### Finding a crystal with the wanted band gap among crystals that contain fluorine

The goal is a band gap of 7.385 eV, within 0.200 eV, among 10 crystals that contain fluorine. We calculate candidates one by one with r2SCAN+D3(BJ) in GPAW.

Previous calculations supply the volume per atom for all candidates. We list them here.

| candidate | structure | volume per atom (Å³) |
|---|---|---|
| SrF2 | fluorite | 15.933 |
| NaBiF4 | R-3m | 14.684 |
| SnF4 | I4/mmm | 12.784 |
| KMgF3 | cubic perovskite | 12.464 |
| Cs2CdCl2F2 | P4/mmm | 28.349 |
| CsNaF2 | P4/mmm | 21.826 |
| HgF | zinc blende | 21.366 |
| LiBe2BO3F2 | R32 | 8.814 |
| CsPbIF2 | P4/mmm | 31.850 |
| BrF3 | Cmc2_1 | 15.698 |

Among crystals that contain fluorine, a larger volume per atom mostly goes with a smaller band gap, according to earlier results. This guides which candidate we try.

First comes Cs2CdCl2F2, with a result of 4.090 eV. Too low, so we pick HgF, with a smaller volume per atom of 21.366 Å³, and get 0.000 eV. The result for HgF runs against the rule of thumb, so other factors besides the volume per atom play a part. We need a higher result, so we take LiBe2BO3F2, with a smaller volume per atom of 8.814 Å³. The calculation gives 7.362 eV. So this crystal is the one we look for, found after three runs.